The aim was to find the share of W replaced by Ta for which WB (I4_1/amd) has a lattice parameter c of 16.9532 Å, to a tolerance of 0.0050 Å. Calculations were carried out with PET-OMat-S in UPET 0.3.1. Runs are available at 0, 5, 12.5 and 25 % and at no other settings.

We began at 12.5 %, which yielded 17.0218 Å. As this exceeds the target and the direction of change was not yet known, we performed a further calculation at 25 %, which yielded 17.0540 Å. The last step moved in the wrong direction, so the next calculation was made on the other side, at 5 %. It gave 16.9813 Å. The change was in the correct direction but insufficient, and we therefore proceeded to 0 %, which yielded 16.9563 Å. With this value inside the tolerance, the search was concluded.

All of the runs discussed so far are collected in the following table, in the sequence in which they were performed.

| share replaced (%) | c (Å) |
|---|---|
| 12.5 | 17.0218 |
| 25 | 17.0540 |
| 5 | 16.9813 |
| 0 | 16.9563 |